The share of B replaced by Al at which BP (zinc blende) reaches a given lattice parameter a

We look for the share of B replaced by Al that brings the lattice parameter a of BP (zinc blende) to 4.4990 Å. A deviation of 0.0500 Å is allowed. The method is LDA, in Quantum ESPRESSO. The available settings are 0, 25, 75 and 100 %, and no others.

At 25 %, the first run gives 4.7522 Å. This is above the target. With only one run, the direction is unclear. So we also run at 100 %. The result is 5.4324 Å. The last step went the wrong way. The next run is at 0 %, on the other side. It gives 4.4932 Å. That is close enough. The search took three runs. Exactly 4.4990 Å would follow at about 0.6 %, by interpolation between the runs.